Among 12 crystals that contain tantalum, one was sought whose formation energy came to −0.4908 eV/atom, to within 0.0400 eV/atom. The candidates were calculated one by one with PET-MAD-S 1.6, using UPET.

The volume per atom of each candidate was known from earlier calculations and is listed in the following table.

\begin{tabular}{lr}
\hline
candidate & volume per atom (Å³) \\
\hline
Ta3C2 (P-3m1) & 12.8 \\
TaNb (Cmmm) & 18.2 \\
Ta2NbAl12W (Pmmm) & 15.4 \\
TaNb4N5 (Amm2) & 10.9 \\
Ta2S5 (Pbam) & 26.6 \\
Ta2MoSi6 (C222) & 13.9 \\
TaWMoN3 (R3) & 10.3 \\
Ta2Nb3N5 (R-3m) & 10.8 \\
HfTaSi2 (Pmmm) & 16.5 \\
TaWMoAs3 (Amm2) & 16.6 \\
TaNbSe8 (P422) & 23.0 \\
HfTa3N4 (C2/m) & 11.0 \\
\hline
\end{tabular}

Among crystals that contain tantalum, a larger volume per atom had mostly gone with a higher formation energy in earlier results. The choice of candidates followed this trend.

The first candidate was HfTa3N4, whose formation energy came out at −1.1869 eV/atom. Too low a value led to TaNb, whose volume per atom of 18.2 Å³ was larger. The calculation gave −0.0007 eV/atom. A straight line through the last two results put the target at a volume per atom of about 15.2 Å³. Of the candidates left, Ta2NbAl12W came nearest, at 15.4 Å³, and it gave −0.3643 eV/atom. A linear estimate from the last two results placed the target near a volume per atom of 14.4 Å³. The closest remaining candidate was Ta2MoSi6, with 13.9 Å³, which gave −0.4292 eV/atom. A straight line through the two most recent results met the target at a volume per atom of about 12.5 Å³. Since Ta3C2 came nearest with 12.8 Å³, it was taken next and gave −0.6924 eV/atom. At this stage the search was ended, having found no crystal that met the requirement. The guiding rule, applied to the results so far, called for a volume per atom between 12.8 Å³ and 13.9 Å³. The untried candidates were examined and none lay within those bounds. Ta2MoSi6 had given the nearest result, with −0.4292 eV/atom.